## Matching a desired elastic constant C12 within crystals of the CsCl type

Using GPAW at the PBE level, we calculate the elastic constant C12 of 10 crystals of the CsCl type one at a time until a value of 208.7 GPa, within 3.0 GPa, is found. For each candidate, the mean nearest-neighbour distance is already available from earlier calculations and is reported below.

| candidate | mean nearest-neighbour distance (Å) |
|---|---|
| TiRu | 2.67 |
| LuAu | 3.06 |
| ZnAu | 2.76 |
| MgAu | 2.86 |
| CuRu | 2.56 |
| CuPd | 2.61 |
| PtGe | 2.76 |
| ZrRu | 2.83 |
| HfRu | 2.81 |
| TiAu | 2.84 |

Among crystals of the CsCl type, previous calculations show that a larger mean nearest-neighbour distance generally accompanies a lower elastic constant C12. The selection is informed by this correlation.

The initial calculation, for ZnAu, returns an elastic constant C12 of 114.7 GPa.

The result is below the target, so CuRu, with a smaller mean nearest-neighbour distance of 2.56 Å, is calculated next and gives 209.3 GPa.

This crystal thus satisfies the target, and the search ends after two runs in total.